# Finding the share of Cd replaced by Zn at which CdTe (zinc blende) reaches a chosen band gap

Calculations with PBEsol in the unnamed code are used to find out which share of Cd replaced by Zn brings the band gap of CdTe (zinc blende) to 0.64 eV, to within 0.03 eV. It should be kept in mind that runs are possible only at 0, 25, 50, 75 and 100 %.

The first run, at 75 %, gives 1.01 eV.

The value is above the target. Since a single run does not show the direction, a second run at 50 % is needed, and it gives 0.83 eV.

The last two results suggest, using a straight line, that the target lies at about 24 %. The run at 25 %, the nearest available setting, gives 0.75 eV.

The last step went the right way but not far enough, so the next run goes further, to 0 %. This gives 0.65 eV.

Since this lies within the tolerance, no further runs are needed.